Among 8 films with (110) faces, a surface energy of 0.92 J/m² (tolerance 0.05 J/m²) is sought. Each candidate is calculated in turn with LDA using VASP 6.6.1. From earlier calculations, the mean nearest-neighbour distance values are as follows.

<table>
<tr><th>candidate</th><th>crystal structure</th><th>film</th><th>mean nearest-neighbour distance (Å)</th></tr>
<tr><td>MgZnO2(110)</td><td>P4/mmm</td><td>6.3 Å</td><td>2.08</td></tr>
<tr><td>RuGe(110)</td><td>CsCl type</td><td>4.2 Å</td><td>2.56</td></tr>
<tr><td>AlNi(110)</td><td>CsCl type</td><td>10.0 Å</td><td>2.42</td></tr>
<tr><td>SmBi(110)</td><td>rock salt</td><td>6.7 Å</td><td>3.14</td></tr>
<tr><td>PbSe(110)</td><td>rock salt</td><td>4.4 Å</td><td>2.79</td></tr>
<tr><td>Si2Sn(110)</td><td>I4_1/amd</td><td>3.5 Å</td><td>2.42</td></tr>
<tr><td>InAs(110)</td><td>zinc blende</td><td>6.4 Å</td><td>2.61</td></tr>
<tr><td>CsSc3Au2Te6(110)</td><td>C2/m</td><td>4.0 Å</td><td>2.78</td></tr>
</table>

Earlier results for films with (110) faces show that those with a larger mean nearest-neighbour distance mostly have a lower surface energy. This guides the choice. For Si2Sn(110), the first candidate, the surface energy comes out as 1.04 J/m². Too high. The next choice is RuGe(110), whose mean nearest-neighbour distance is larger at 2.56 Å. It yields 1.80 J/m². RuGe(110) does not follow the rule of thumb: its result moved away from the target. Other factors besides mean nearest-neighbour distance play a part. To bring the value down, SmBi(110) is taken next, with a larger mean nearest-neighbour distance of 3.14 Å. It gives 0.90 J/m². It matches the target of 0.92 J/m². Search complete after three runs.